## Finding the pressure that gives Ti2AlN (P6_3/mmc) a target c-axis phonon-limited resistivity at 300 K

At which pressure does the c-axis phonon-limited resistivity at 300 K of Ti2AlN (P6_3/mmc) come to 18.0 μΩ cm, within 0.2 μΩ cm? Calculations with PBEsol in the unnamed code answer the question. A run is possible at 0, 5, 10 and 15 GPa, and at no setting in between or beyond.

A first run at 0 GPa returns 22.4 μΩ cm.

A value that is too high at the outermost setting leaves only one direction open. The search therefore tries 10 GPa next and obtains 19.2 μΩ cm.

From a linear estimate through the last two points, the target lies near 13.7 GPa. We take 15 GPa, the nearest setting, and get 18.1 μΩ cm.

The result is close enough to the target, and no further run is needed.